The maximum zone-centre phonon frequency without LO shift of ZrHf2S6 (R-3) should come to 318.66 cm⁻¹, within 0.80 cm⁻¹. The question is which biaxial strain in the (0001) plane achieves this. Runs with PBE+D3(BJ) in VASP are used to find out. Settings are fixed in advance. They are -1, 0, +1 and +2 %, and runs are possible at these only.

The search starts at 0 %. The result is 329.75 cm⁻¹.

That is too high. The direction is not yet known. A second run goes at -1 %. It gives 334.93 cm⁻¹.

A linear estimate from the last two runs points to about +2.1 %. The closest setting that can be used is +2 %. The result there is 319.14 cm⁻¹.

The result meets the target of 318.66 cm⁻¹ within the tolerance. The search stops after three runs.